We look for the strain along [0001] under uniaxial stress that brings the minimum direct gap of LuYO3 (P3m1) to 4.099 eV (tolerance 0.005 eV), calculating with PBEsol in CP2K 2026.2. Calculations can be done at 0, +0.8, +1.6 and +2.4 % and at no other setting.

The search begins at +0.8 %, with a result of 4.127 eV. That is too high. One run alone does not tell which way to go, so the next is at +1.6 %. It gives 4.096 eV. With 4.096 eV at +1.6 %, the target is met after two runs.